### A search among crystals of space group Cm for a chosen estimated Vickers hardness

I sought, among 8 crystals of space group Cm, a crystal with an estimated Vickers hardness of 8.73 GPa within 0.02 GPa. The estimated Vickers hardness was computed with Tersoff in LAMMPS, one candidate at a time.

From earlier calculations, the volume per atom of each candidate is already known. I list these values in the following table.

```json
[
  {"candidate": "Si9Ge", "volume per atom (Å³)": 20.3},
  {"candidate": "Si7Ge3", "volume per atom (Å³)": 20.8},
  {"candidate": "Si11Ge", "volume per atom (Å³)": 20.2},
  {"candidate": "SiGe11", "volume per atom (Å³)": 22.4},
  {"candidate": "Si7Ge5", "volume per atom (Å³)": 21.1},
  {"candidate": "Si9Ge5", "volume per atom (Å³)": 20.9},
  {"candidate": "Si5Ge7", "volume per atom (Å³)": 21.5},
  {"candidate": "Si13Ge", "volume per atom (Å³)": 20.2}
]
```

To choose among the candidates, I rely on a trend seen in earlier results for crystals of space group Cm: where the volume per atom is larger, the estimated Vickers hardness is mostly higher as well. I began with Si7Ge3, for which the estimated Vickers hardness comes out as 8.20 GPa. This is too low, so I turned to a crystal with a larger volume per atom: SiGe11, whose volume per atom is 22.4 Å³. It gives 8.73 GPa. This crystal is the one sought, and two runs were enough to find it.